The search covers 11 crystals of space group P4/nmm, with the goal of an elastic constant C11 of 310.45 GPa to within 10.00 GPa. Candidates are calculated one by one with SevenNet-0 as implemented in SevenNet.

The following table summarizes the volume per atom of the candidates, as obtained in earlier calculations.

```
candidate   volume per atom (Å³)
YScN2                       13.3
LiLaSb2                     26.7
BaSrHfSnO6                  14.4
ScInN2                      12.2
MgHgBi                      26.6
Mn2Al2SiGe                  14.5
NiPdPb                      17.6
SrAgSCl                     23.5
BaSrHfTiO6                  13.7
ZrCoBC                      10.8
MgPd2Sn2                    21.3
```

For crystals of space group P4/nmm, earlier results show a general trend: where the volume per atom is larger, the elastic constant C11 is mostly lower. This trend guides the choice.

1. Starting with SrAgSCl, the search obtains an elastic constant C11 of 55.28 GPa.
2. Since the result is below the target, a crystal with a smaller volume per atom is chosen next. This is ZrCoBC, whose volume per atom is 10.8 Å³, and its result is 315.40 GPa.

Since this result is within the tolerance of the target value, the search among the candidates is complete.